Target: a density of 12.31 g/cm³ for LaYGa4Pt4 (P4mm), with a tolerance of 0.06 g/cm³. The setting to vary is the pressure, and the calculations use PET-OMat-S in UPET. Only the settings 0, 4, 8, 12 and 16 GPa are available, so the search is limited to these values.

The search opens with a run at 0 GPa, which gives 11.09 g/cm³. Our value is too low, and pressure raises the density. The search therefore moves to 8 GPa, where we get 11.77 g/cm³. Following a straight line through the two latest results, the target should lie near 14.4 GPa. The run at 16 GPa, the nearest setting, gives 12.33 g/cm³. This is within the tolerance, so the search ends here.